The target is a mean nearest-neighbour distance of 2.793 Å (within 0.007 Å) for Ta (bcc). Calculations with ADP in LAMMPS locate the required pressure. The accessible settings are limited to 0, 5, 10 and 20 GPa.

Starting from 0 GPa, the result is 2.861 Å.

At this stage the result is too high. It is known that pressure usually brings the atoms closer together. The search therefore moves to 5 GPa, which yields 2.838 Å.

A straight line through the last two runs reaches the target near 14.8 GPa. The nearest available setting, 10 GPa, gives 2.817 Å.

From a straight line through the two latest results, the target lies near 15.7 GPa. We use 20 GPa, the closest setting, and obtain 2.780 Å.

No setting meets the tolerance. The target of 2.793 Å lies between the results for the neighbouring settings 10 GPa and 20 GPa, yet neither is close enough. The closest is 20 GPa, with 2.780 Å. A straight line between the two results reaches the target at about 16.5 GPa.